We want the density of LaCl3 (P6_3/m) to equal 3.855 g/cm³, within 0.010 g/cm³. The setting we vary is the biaxial strain in the (0001) plane. Each run is a PET-OMat-S calculation in UPET. Only the following settings can be chosen for a run: -4.5, -3, -1.5 and 0 %.

At 0 %, the first calculation yields 3.729 g/cm³. The current value is too low. Here the physics helps, since stretching a crystal usually lowers its density. The next setting is therefore -1.5 %. It gives 3.795 g/cm³.

A linear estimate from the last two runs points to about -2.9 %. We cannot use that exact value. The closest setting is -3 %, and it gives 3.862 g/cm³. This value lies within the tolerance. The search ends after three runs.